## How the density of GaIn2As3 (Imm2) depends on biaxial strain in the (001) plane: status of the search

The question for GaIn2As3 (Imm2) is at which biaxial strain in the (001) plane its density reaches 5.17 g/cm³, within 0.01 g/cm³. I am answering it with PBE calculations in VASP 6.6.1. I have set up calculations at -1, 0, +1 and +2 % only. Settings between these values are not possible.

At 0 % I get 5.26 g/cm³. The value so far was too high. Since stretching a crystal usually lowers its density, I moved to +1 %, on the side this points to, and obtained 5.21 g/cm³. The linear estimate from the last two runs is about +1.8 %. At +2 %, the nearest setting I can use, the result is 5.16 g/cm³. This result lies within the tolerance, and I ended the search at this point.